Calculations with PBEsol (VASP 6.6.1) were used to establish which pressure brings the lattice parameter a of Si5Ge2Sn3 (R3m) to 4.03 Å, with a tolerance of 0.01 Å. Only the settings 0, 1.5, 3 and 6 GPa were accessible in the calculations.

Starting at 0 GPa, the calculation yields 4.08 Å. The value obtained so far is too high. Since pressure usually shortens the lattice parameters, the next run uses 3 GPa, which gives 4.02 Å.

The result meets the target of 4.03 Å within the tolerance, which ends the search. To obtain 4.03 Å exactly, interpolation between the runs suggests a setting of about 2.50 GPa.